## Finding the strain along [001] under uniaxial stress that gives Al2InN3 (Cmc2_1) a chosen density

The question here is at which strain along [001] under uniaxial stress the density of Al2InN3 (Cmc2_1) reaches 4.872 g/cm³, within 0.004 g/cm³. We answer it with PBEsol calculations in VASP. The available settings are limited to -1.5, -0.75, 0, +0.75 and +1.5 %.

The first calculation is done at +1.5 %. It comes out at 4.851 g/cm³. Our current value is too low, and stretching a crystal usually lowers its density. The search therefore moves to +0.75 %, which gives 4.871 g/cm³. The result falls within the tolerance, so the search is finished after two runs.